The question is at which biaxial strain in the (001) plane the minimum direct gap of Cd6Te3SeS2 (Cm) reaches 0.335 eV, within 0.005 eV. This can be answered with calculations using LDA in Quantum ESPRESSO 7.5. Of all the settings one might want, only -2, -1, 0, +1 and +2 % can actually be computed.

Starting at 0 %, the calculation gives 0.345 eV. Since the result is too high and a single run cannot tell the direction, I checked -1 % as well. The result there is 0.321 eV. No setting hits the target. The target of 0.335 eV lies between the results for -1 % and 0 %, which are neighbouring settings, but neither result is within tolerance. The closest is 0 %, with 0.345 eV. A straight line between the two results reaches the target at about -0.4 %.